To find an electron affinity of 4.208 eV, within 0.040 eV, among 11 films with (11-20) faces, we evaluate the candidates one at a time with PBE in CP2K. The crystal structures rest on a relaxation with PBEsol, carried out before the present calculations.

For each candidate, earlier calculations already provide the band gap. The following table summarises these values.

\begin{tabular}{lrrr}
\hline
candidate & crystal structure & film & band gap (eV) \\
\hline
AlGaCu2O4(11-20) & P-3m1 & 7.3 Å & 0.84 \\
ScAlTeC(11-20) & R3m & 7.6 Å & 0.67 \\
Hg5Te2Se2S(11-20) & R3m & 4.4 Å & 1.44 \\
CrCdTeS(11-20) & P3m1 & 7.6 Å & 0.25 \\
La2O3(11-20) & P-3m1 & 3.9 Å & 2.74 \\
Zn2TeS(11-20) & P3m1 & 6.1 Å & 2.16 \\
Al2AsP(11-20) & P3m1 & 7.9 Å & 1.79 \\
Ge3C(11-20) & P3m1 & 3.6 Å & 0.40 \\
Al2GaInN4(11-20) & P3m1 & 4.8 Å & 1.12 \\
Zn4CdSe5(11-20) & R3m & 4.0 Å & 2.44 \\
AlIn2SbAs2(11-20) & P3m1 & 8.6 Å & 1.01 \\
\hline
\end{tabular}

The search draws on a trend among films with (11-20) faces: in earlier results, those with a larger band gap mostly show a smaller electron affinity.

For the first candidate, AlIn2SbAs2(11-20), the calculation gives 3.890 eV. The result falls short of the target. We turn to a crystal with a smaller band gap, ScAlTeC(11-20) with 0.67 eV, and obtain 3.484 eV. The calculation for ScAlTeC(11-20) departs from the target instead of approaching it. Other factors besides the band gap clearly play a part, and the search proceeds. Since the value is too low, the search moves to CrCdTeS(11-20), whose band gap is smaller at 0.25 eV. Its result is 4.322 eV. A linear estimate calls for a band gap of about 0.31 eV. The nearest candidate still untried is Ge3C(11-20), at 0.40 eV, and its result is 4.228 eV. This matches the target of 4.208 eV, and the search stops after four runs.